# Sifting through crystals of space group Cc that contain sulfur for a given shear modulus

The search here runs through 13 crystals of space group Cc that contain sulfur, looking for a shear modulus of 7.00 GPa within 1.00 GPa. Each candidate is calculated in turn with MACE-MPA-0, using MACE 0.3.16.

For every candidate, the mean nearest-neighbour distance is known from previous calculations:

| candidate | mean nearest-neighbour distance (Å) |
|---|---|
| MgAgAsS3 | 2.3767 |
| ScBS2O | 1.7103 |
| ScBSO2 | 1.6170 |
| MnAgAsS3 | 2.3637 |
| Ge2CSO | 1.9172 |
| CuAgAsS3 | 2.3186 |
| Zn4GeS6 | 2.3021 |
| Ca2MgS3 | 2.5652 |
| KFeSeS | 2.4643 |
| Si2CSO | 1.7895 |
| GaCuHg2Se3S | 2.4525 |
| Na3PSe2S2 | 2.4226 |
| SiGeCSO | 1.8247 |

Previous results offer a hint for crystals of space group Cc that contain sulfur: where the mean nearest-neighbour distance is larger, the shear modulus is mostly lower. First up is SiGeCSO, with a result of 32.01 GPa. Above the target, then. Next in line is Na3PSe2S2, chosen for its larger mean nearest-neighbour distance of 2.4226 Å, and it gives 6.97 GPa. That meets the target: Na3PSe2S2 gives 6.97 GPa, after two runs in all.